Tuning the density of SnS2 (CdI2 type) by biaxial strain in the (0001) plane

At which biaxial strain in the (0001) plane does the density of SnS2 (CdI2 type) reach 4.406 g/cm³, within 0.007 g/cm³? Calculations with r2SCAN+D3(BJ) in GPAW answer this. The settings open to calculation are -2.4, -1.6, -0.8 and 0 %, and no others.

The first run, at −0.8 %, gives 4.454 g/cm³. So far the result is too high, and because stretching a crystal usually lowers its density, the search moves to 0 %: 4.410 g/cm³. That is close enough to the target, so the search stops here.